Task: among 13 crystals that contain titanium, find one whose volume per atom is 15.70 Å³, within 0.20 Å³. Candidates are computed one after another. We use PET-OMAD-S in UPET 0.3.1. The mean atomic mass is known for all candidates. The table gives it.

```
candidate    structure  mean atomic mass (u)
TiNbPb2O6       P4/mmm                 65.12
TiC        zinc blende                 29.94
SrCaTi2O6        I-42m                 31.94
TiTaC2            R-3m                 63.21
TiNbMo2          F-43m                 83.17
TiRuMo2CN         Imm2                 61.14
PbTiO3            I4/m                 60.61
TiSe         CsCl type                 63.42
Ti7MoN8           P2/m                 33.94
Ti3V2Si3      P6_3/mcm                 41.22
Zr2TiNb3         P-6m2                 84.84
TiTaW             Imma                137.55
Ti2CO6            C222                 22.64
```

The choice rests on earlier results for crystals that contain titanium. There, a higher mean atomic mass mostly comes with a larger volume per atom.

The search begins with TiRuMo2CN. It gives 11.76 Å³. The value falls short of the target. We pick a higher mean atomic mass. Zr2TiNb3 has 84.84 u and yields 18.72 Å³. The last two results define a straight line. It reaches the target at a mean atomic mass of roughly 74.56 u. The nearest candidate left is TiNbMo2, at 83.17 u, which gives 15.77 Å³. The search ends with TiNbMo2. Its value, 15.77 Å³, meets the target. It took three runs.